Among 13 crystals of the Cu3Au type that contain hydrogen, one with a lattice parameter a of 4.230 Å is sought. The tolerance is 0.070 Å. Calculations use PBE in VASP and cover one candidate per run. Known mean atomic masses of the candidates:

| candidate | mean atomic mass (u) |
|---|---|
| LuH3 | 44.50 |
| Bi3H | 156.99 |
| Zr3H | 68.67 |
| Rb3H | 64.35 |
| CdH3 | 28.86 |
| Sc3H | 33.97 |
| TmH3 | 42.99 |
| PtH3 | 49.53 |
| TlH3 | 51.85 |
| NiH3 | 15.43 |
| InH3 | 29.46 |
| SnH3 | 30.43 |
| Ti3H | 36.15 |

Earlier results cover crystals of the Cu3Au type that contain hydrogen. Within this group, the lattice parameter a is mostly larger when the mean atomic mass is higher. This trend guides the next choice. The first calculation is for NiH3. The result is 2.670 Å. The last result is too low. A crystal with a higher mean atomic mass is next. This is Zr3H, with a mean atomic mass of 68.67 u. It gives 4.256 Å. Its value meets the target of 4.230 Å within the tolerance. The search stops with this crystal.